### A search over crystals that contain gallium for a chosen formation energy

We search 16 crystals that contain gallium for a formation energy of -0.6428 eV/atom, allowing a deviation of 0.0800 eV/atom. The calculations, one candidate at a time, use PBEsol in SIESTA 5.4.2.

Before starting, we gather the mean nearest-neighbour distance of each candidate from earlier calculations in the following table.

| candidate | structure | mean nearest-neighbour distance (Å) |
|---|---|---|
| Ga2InSbAsP | Pmm2 | 2.49 |
| KMg2Ga | F-43m | 3.22 |
| GaIn | R-3m | 3.04 |
| AlGaSbN | Pmm2 | 2.15 |
| MnGaPt2 | Heusler | 2.66 |
| Ta2GaC | P6_3/mmc | 2.33 |
| Li2GaPTe | P4/mmm | 2.56 |
| Nb2GaC | P6_3/mmc | 2.33 |
| AlGa3AsPN2 | Cm | 2.08 |
| Y2ScGaN4 | P2/m | 2.26 |
| Ga2O3 | C2/m | 1.88 |
| ScGa3O6 | Cm | 1.93 |
| AlGaInP3 | Pmm2 | 2.41 |
| AlGa2AsP2 | P3m1 | 2.39 |
| Ga4InAs2P3 | Cm | 2.41 |
| Al4GaInN6 | P3m1 | 1.92 |

Since earlier results for crystals that contain gallium show that those with a larger mean nearest-neighbour distance mostly have a higher formation energy, we let the mean nearest-neighbour distance guide our choice.

1. We begin the search with AlGaInP3, obtaining a formation energy of -0.3676 eV/atom.
2. The result lies above the target. Following the rule of thumb, we pick a crystal whose mean nearest-neighbour distance is smaller, namely Y2ScGaN4 (2.26 Å), and obtain -1.6235 eV/atom.
3. A straight line through the last two results puts the target at a mean nearest-neighbour distance of about 2.38 Å. Of the candidates left, AlGa2AsP2 is closest, at 2.39 Å. It gives -0.4192 eV/atom.
4. Since we are above the target, the next candidate should have a smaller mean nearest-neighbour distance. We choose Ta2GaC, whose mean nearest-neighbour distance is 2.33 Å, and get -0.6028 eV/atom.

This matches the target of -0.6428 eV/atom, so the search stops after four runs.